**The shear strain between [100] and [001] at which Mn2FePd3 (Cmmm) reaches the mean nearest-neighbour distance I was after**

At which shear strain between [100] and [001] does the mean nearest-neighbour distance of Mn2FePd3 (Cmmm) come to 2.5899 Å, within 0.0030 Å? I tried to answer this with PBEsol calculations in SIESTA 5.4.2. Only the following settings could be computed: 0, +1.8, +3.6 and +5.4 %.

I started at 0 % and got 2.6431 Å. At the edge of the available range, the first setting gives a value above the target. The search is thus restricted to one side. Setting +3.6 % is tried next and yields 2.6124 Å.

By a straight line through the last two points, the target should lie around +6.2 %. At +5.4 %, the nearest setting, the result is 2.5884 Å. This falls within the tolerance, and I stopped there.

Here is the full record of those runs, in the order they were made.

```
strain (%),mean nearest-neighbour distance (Å)
0,2.6431
3.6,2.6124
5.4,2.5884
```